The share of Te replaced by S at which TaRhTe4 (single layer) reaches a target lattice parameter a

Target: a lattice parameter a of 3.705 Å for TaRhTe4 (single layer), within 0.020 Å, reached by adjusting the share of Te replaced by S. Method: PET-MAD-S 1.6, in UPET. We can perform runs at 0, 25, 50, 87.5 and 100 %, but at no other settings.

A first calculation at 50 % returns 3.616 Å.
Since the result is too low and the direction of change is not yet known, a second setting, 0 %, is tested. It gives 3.796 Å.
The last two runs, joined by a straight line, point to roughly 25 %. The closest setting that can be used is 25 %, and it yields 3.711 Å.
The result lies close enough to the target of 3.705 Å, and the search stops after three runs.

All runs of this procedure are summarised in the following table, in chronological order.

```
share replaced (%),a (Å)
50,3.616
0,3.796
25,3.711
```